The biaxial strain in the (001) plane is sought at which the volume per atom of DyLuFe4 (F-43m) reaches 14.819 Å³, within 0.030 Å³. This is answered by calculations with PBEsol in VASP. Calculations can be carried out at -2.4, -1.2, 0, +1.2 and +2.4 %, and at no other settings.

A first run at 0 % gives 14.478 Å³. +1.2 % is chosen next. The reason is that the current value is too low and stretching a crystal usually gives it more volume. The run at +1.2 % gives 14.640 Å³. From a linear estimate, the target is expected near +2.5 %. So +2.4 % is used, as the closest setting. The result is 14.798 Å³. The tolerance is met, so no further runs are needed.

For reference, the runs are tabulated below in the sequence in which they were performed.

```
strain (%)  volume per atom (Å³)
0                         14.478
1.2                       14.640
2.4                       14.798
```